The task was to identify which of 16 crystals that contain germanium has a formation energy of -2.541 eV/atom within 0.100 eV/atom. The formation energy was computed successively for individual candidates with PBEsol in VASP. The following table gives the mean nearest-neighbour distance of the candidates, taken from earlier calculations.

```
candidate,structure,mean nearest-neighbour distance (Å)
La2CdAu4Ge,R-3m,2.9300
Hf4Ti2SiGeO16,P-4m2,1.8018
Ta2SiGe,Pmm2,2.6720
Si3GeO8,P3,1.6257
GeO2,P6_3/mmc,1.7186
Co2SiGe,P2_1/m,2.2801
SiGe2SnO8,Imm2,1.8491
In2GeSnO6,R3,2.0044
V7GeSnC7,P3m1,1.9821
Zn4SiGeO8,I-4,1.7777
CoPtSiGe,Pmn2_1,2.3445
Si7Ge,R3,2.3501
CdGe4S5,I4/mmm,2.6510
ZnGeCS,Pmm2,2.0612
Hf2Si3Ge4C,R3m,2.3240
MnFe2CoGe2,P3m1,2.4100
```

Among crystals that contain germanium, a larger mean nearest-neighbour distance has mostly been found together with a higher formation energy in earlier results, and the selection of candidates was guided accordingly.

1. We began with Si7Ge, for which the formation energy is 0.125 eV/atom.
2. To lower the result, we selected a crystal with a smaller mean nearest-neighbour distance: Si3GeO8, at 1.6257 Å. Its calculation yields -2.570 eV/atom.

This agrees with the target of -2.541 eV/atom within the tolerance, so this crystal is the one sought, identified after two runs.